**Selection by elastic constant C44 within a set of crystals of space group P2_13**

The aim was to find, among 8 crystals of space group P2_13, a crystal whose elastic constant C44 equals 55 GPa to within 4 GPa. Each candidate was calculated in turn using PET-MAD-S 1.6 in UPET 0.3.1.

Earlier calculations provide the volume per atom of each candidate. These are collected in the following table.

| candidate | volume per atom (Å³) |
|---|---|
| FeSi | 10.7 |
| CoSi | 10.5 |
| PdSi | 14.2 |
| BaPtSn | 30.5 |
| AlRu | 13.8 |
| OsPb | 18.9 |
| BaPtPb | 32.4 |
| IrSi | 13.3 |

For crystals of space group P2_13, previous calculations indicate that those with a larger volume per atom mostly have a lower elastic constant C44, and the next candidate was chosen on this basis.

1. PdSi was calculated first, with an elastic constant C44 of 24 GPa.
2. Since the value was too low, FeSi was calculated next, its volume per atom of 10.7 Å³ being smaller. The result was 145 GPa.
3. Fitting a straight line to the last two results suggests a volume per atom of roughly 13.3 Å³. IrSi, at 13.3 Å³, is the closest of the candidates left and gave 90 GPa.
4. A straight line through the last two results places the target at a volume per atom of about 15.0 Å³. Of the remaining candidates, AlRu (13.8 Å³) comes closest, and it gave 81 GPa.

On the basis of the results obtained so far and the rule that guided the search, the sought crystal should have a volume per atom between 13.8 Å³ and 14.2 Å³. None of the untried candidates falls within this range. The closest value found was that of AlRu, at 81 GPa.